### Finding the pressure at which BaSnO3 (cubic perovskite) reaches a set density

Target for BaSnO3 (cubic perovskite): a density of 7.603 g/cm³, within 0.040 g/cm³. I vary the pressure and calculate each setting with PBEsol in Quantum ESPRESSO 7.5. Runs are possible at 0, 5, 10 and 20 GPa only, so I have to work with those points.

The first setting I try is 0 GPa. Result: 7.178 g/cm³. The last result is too low, and pressure raises the density. I therefore chose 10 GPa as the next setting. Result: 7.598 g/cm³. This is close enough to 7.603 g/cm³, and the search ends.